Target: a minimum optical phonon frequency of 292.7 cm⁻¹ for Li2Te (antifluorite), within 4.0 cm⁻¹. The setting varied is pressure, and the minimum optical phonon frequency is calculated with PBEsol using VASP. Only the following settings can be checked: 0, 2, 4 and 6 GPa.

Starting at 0 GPa yields 260.9 cm⁻¹. Run one was made at the end of the range and returned too low a value. That leaves settings on one side only. 4 GPa comes next and gives 317.4 cm⁻¹. From the last two points, a linear estimate places the target at about 2.3 GPa. The run at 2 GPa, the closest setting, returns 291.4 cm⁻¹. Since this is within tolerance, the search ends after three runs.